Searching among crystals of three elements for a chosen band gap

Which of 13 crystals of three elements has a band gap of 1.4 eV, within 0.2 eV? Calculations with G0W0@PBEsol in VASP are run for one candidate at a time. The crystal structures were relaxed beforehand with PBE.

The candidates and their known mean atomic masses are listed below.

```
candidate         structure  mean atomic mass (u)
Mg3HgS4                P3m1                    50
GaAlAs2                P3m1                    62
Si5SnC6                  R3                    28
InPS3                  Immm                    48
AlInO3             P6_3/mmc                    38
Na3Li3Sb2              P3m1                    42
K2PtCl4              P4/mmm                    59
ScTaO4                 P2/c                    48
La2MoO6                 R-3                    52
CaZrO3     cubic perovskite                    36
GaAl3N4                Pmm2                    26
NbTlC2               P6_3mc                    80
LiPF6                   R-3                    19
```

Earlier results for crystals of three elements show that the mean atomic mass and the band gap mostly move in opposite directions. This trend guides the choice of candidates.

CaZrO3 is calculated first. The result is 5.0 eV. The result is above the target. Moving to a higher mean atomic mass leads to La2MoO6, whose mean atomic mass is 52 u. The calculation gives 3.9 eV. This result is too high. A crystal with a higher mean atomic mass is taken next. This is GaAlAs2, with a mean atomic mass of 62 u, and it gives 1.3 eV. This is the crystal that was looked for. No further candidate needs to be examined.